## Searching crystals that contain gallium for a target band gap

The task is to find which of 10 crystals that contain gallium has a band gap of 1.1 eV, to within 0.1 eV. We work through the candidates one by one. The calculations use HSE06 in VASP. The structures used here come from an earlier relaxation with PBEsol. For each candidate, the mean atomic mass is known in advance. The values are listed here.

| candidate | mean atomic mass (u) |
|---|---|
| Al2GaInS6 (Pm) | 43 |
| GaInAsP (Pmm2) | 73 |
| GaAg2BTe2Se2 (C2) | 89 |
| GaInSb2 (P3m1) | 107 |
| Y6AlGaC2 (Fm-3m) | 65 |
| AlGa3In2As6 (P31m) | 76 |
| Al3GaP4 (P-43m) | 34 |
| ScGaN2 (Pmc2_1) | 36 |
| Al4Ga2Sb3AsP2 (Pm) | 62 |
| Sc3Ga2InN6 (P3m1) | 39 |

Earlier results for crystals that contain gallium show a trend. Those with a higher mean atomic mass mostly have a smaller band gap. I used this to choose the next candidate.

First we calculate Al3GaP4. It gives 2.3 eV. Since the result is too high, we look for a higher mean atomic mass. Al4Ga2Sb3AsP2 has 62 u. Its result is 1.1 eV. It meets the target within the tolerance. The search needed two runs to find this crystal.